The aim is to identify one of 12 crystals of space group C2/c with a minimum direct gap of 3.79 eV, accurate to 0.10 eV, and r2SCAN calculations in the unnamed code are carried out candidate by candidate.

Previous calculations have established the volume per atom for each candidate, and the table that follows gathers these results.

\begin{tabular}{lr}
\hline
candidate & volume per atom (Å³) \\
\hline
Ta2O5 & 11.98 \\
NaBiO2 & 15.53 \\
Sr3Si2As4 & 27.12 \\
Sr3Si2P4 & 25.14 \\
KAgSiO3 & 13.97 \\
BaSe2 & 33.72 \\
Sr3Si2Sb4 & 32.86 \\
Ta2S5 & 21.85 \\
AsO2 & 10.44 \\
Ca2In2O5 & 13.69 \\
Ca2VN3 & 13.97 \\
NaMgBO3 & 9.89 \\
\hline
\end{tabular}

Among crystals of space group C2/c, earlier results indicate that a larger volume per atom mostly goes together with a smaller minimum direct gap, which served as a guide in selecting the next candidate. Calculated first, KAgSiO3 has a minimum direct gap of 2.11 eV. The value lies below the target, which points to a candidate whose volume per atom is smaller. For NaMgBO3, with 9.89 Å³, the result is 4.60 eV. A straight line through the last two points indicates a volume per atom of about 11.22 Å³, and Ta2O5, whose volume per atom of 11.98 Å³ is the nearest among the rest, returns 3.85 eV. This crystal is therefore the one that was sought, and the search ended there.